### Control of density in YScAl2O6 (P-3m1) by biaxial strain in the (0001) plane

This section searches for the biaxial strain in the (0001) plane that gives YScAl2O6 (P-3m1) a density of 4.25 g/cm³, with a tolerance of 0.01 g/cm³. All runs use PBE, as implemented in VASP 6.6.1. The available settings are limited to -3, -2, -1 and 0 %.

The first run, at 0 %, gives 4.17 g/cm³. It is known that stretching a crystal usually lowers its density. With the value so far too low, the search moves to -2 %, which yields 4.26 g/cm³. With this result inside the tolerance, the search is complete after two runs.